Volume per atom of LiInO2 (I4_1/amd) as a function of strain along [001] under uniaxial stress

The strain along [001] under uniaxial stress at which the volume per atom of LiInO2 (I4_1/amd) equals 10.96 Å³, to within 0.01 Å³, is found by calculations in the unnamed plane-wave code with PBEsol. Only the following settings are available for calculation: -2, -1, 0, +1 and +2 %.

Starting at -2 % gives 10.78 Å³. The last result is too low, and stretching a crystal usually gives it more volume. Accordingly, -1 % is tried next. It yields 10.84 Å³. From the last two runs, a straight line puts the target near +1.0 %. Taking the closest setting, +1 %, gives 10.96 Å³. The deviation from the target 10.96 Å³ is within the tolerance. The search ends here.